# Finding the biaxial strain in the (100) plane that gives ZrTi3O8 (Cm) a desired band gap

To find out which biaxial strain in the (100) plane gives ZrTi3O8 (Cm) a band gap of 4.31 eV, within 0.01 eV, we carry out a series of HSEsol calculations in the unnamed code. The geometries used here come from an earlier relaxation with PBE. Calculations are available only at the following settings: 0, +0.8, +1.6 and +2.4 %.

The search opens with a run at 0 %, which gives 4.33 eV.

Starting at the limit of the range, the first run gave too high a value. The remaining settings all lie on one side of it. Of these, +0.8 % comes next. Its run gives 4.30 eV.

The result lies within the tolerance of the target value, so no further runs are needed.

An interpolation between the runs places the exact value of 4.31 eV at roughly +0.533 %.